## Worked example: tuning the volume per atom of NiPd2IrGe2 (P-4m2) through the strain along [100] under uniaxial stress

Problem: at which strain along [100] under uniaxial stress does the volume per atom of NiPd2IrGe2 (P-4m2) reach 14.325 Å³, within 0.007 Å³? We answer this with PBEsol calculations in VASP. Calculations are available only at the following settings: -2.4, -1.2, 0, +1.2 and +2.4 %.

We begin at 0 % and obtain 14.289 Å³. So far the result is too low. We know that stretching a crystal usually gives it more volume. Following that, the next run uses +2.4 % and yields 14.361 Å³. Drawing a straight line through the last two points gives an estimate of about +1.2 %. We run the nearest setting, +1.2 %, and get 14.324 Å³. Since this result is within the tolerance of the target, no further run is needed.